Searching crystals of space group Imm2 for a wanted mean nearest-neighbour distance

Which of 12 crystals of space group Imm2 has a mean nearest-neighbour distance of 2.51 Å, within 0.02 Å? To find out, we calculate the mean nearest-neighbour distance with PBEsol in VASP, one candidate at a time.

The table below gives the known mean atomic mass of each candidate.

| candidate | mean atomic mass (u) |
|---|---|
| V3Co2RuSi3 | 50.67 |
| In2B3N5 | 33.21 |
| TaNb3P4 | 72.95 |
| Sc2Ga2InN5 | 41.42 |
| VNiPt | 101.57 |
| ZrHfV2Re2 | 124.00 |
| Ga2In3As3P2 | 77.06 |
| KLaBi | 129.00 |
| GaIn2Sb3 | 110.77 |
| TaNbP2 | 83.95 |
| ZnCd4Se2S3 | 76.91 |
| In4Cu4SeS7 | 63.55 |

To choose among the candidates, we relied on a trend seen in earlier results for crystals of space group Imm2: a higher mean atomic mass mostly goes with a larger mean nearest-neighbour distance.

We start with KLaBi. Its mean nearest-neighbour distance is 3.35 Å. Since we are above the target, we look for a lower mean atomic mass. For In4Cu4SeS7 it is 63.55 u, and the result is 2.34 Å. From a linear estimate based on the last two results, a mean atomic mass of about 74.57 u should reach the target. The best match left is TaNb3P4, at 72.95 u, which gives 2.52 Å. So this is the crystal that was sought, and the search ends at this point.